The question here is at which biaxial strain in the (10-10) plane the density of ZrGe2SnO6 (R3m) comes to 5.053 g/cm³, to within 0.009 g/cm³. Calculations with MACE-MPA-0 in MACE are used to find it. The settings open to us are limited to -1, 0, +1 and +2 %, so only these can be considered.

We start with 0 % and obtain 5.108 g/cm³. We know that stretching a crystal usually lowers its density. With the current value too high, this points to +2 % as the next setting, and the run there gives 4.988 g/cm³.

By a linear estimate through the last two runs, the target lies near +0.9 %. The run at +1 %, the nearest available setting, gives 5.048 g/cm³. This value is close enough to the target, so the search is finished.